The task is to find the biaxial strain in the (001) plane at which the volume per atom of TiWO5 (Pmn2_1) reaches 13.676 Å³, within 0.020 Å³. We answer this with MACE-MPA-0 calculations in MACE. You can pick from -0.5, 0, +0.5 and +1 %, and no other settings are possible for the runs.

Our starting point is -0.5 %, with a result of 13.626 Å³.

It helps to remember that stretching a crystal usually gives it more volume. Our value is too low, so +0.5 % is the next setting on the right side, and it gives 13.797 Å³.

From the last two runs, a linear estimate puts the target at roughly -0.21 %. We run at 0 %, as close as we can get, and obtain 13.711 Å³.

Between -0.5 % and 0 % there is no further setting to try, and neither of them lands within the tolerance of the target. Of the two, 0 % comes closest with 13.711 Å³. If we draw a straight line between the results, 13.676 Å³ is reached at about -0.21 %.